This section searches 11 crystals that contain zirconium for one whose longitudinal speed of sound is 7.463 km/s, within 0.100 km/s. Each candidate is calculated in turn with MACE-MPA-0 in MACE.

For each candidate, the volume per atom is already known from earlier calculations and is given below.

```
candidate   structure  volume per atom (Å³)
ZrTiCrN3         Imm2                10.192
Mg4ZrSnO8       F-43m                11.764
ZrHfCrN3         I4mm                11.115
Zr3CN2           C2/m                12.463
Sc7ZrN8         Fm-3m                11.567
SrZrO3           Pnma                14.364
Sr2ZrSnO6        P4/m                14.083
ZrCrN2         P4/mmm                10.734
ZrGaCo2       Heusler                13.861
Zr2ZnNi2Ge       Amm2                15.308
Zr8O13            R-3                14.560
```

Since earlier results for crystals that contain zirconium show that those with a larger volume per atom mostly have a lower longitudinal speed of sound, the volume per atom of each candidate offered a guide to where its longitudinal speed of sound would lie.

For the first candidate, ZrCrN2, the calculated longitudinal speed of sound is 7.291 km/s.

The result is too low. Turning to a smaller volume per atom, the next candidate is ZrTiCrN3 (10.192 Å³), which gives 7.402 km/s.

The search ends here, as this crystal is the one that was looked for.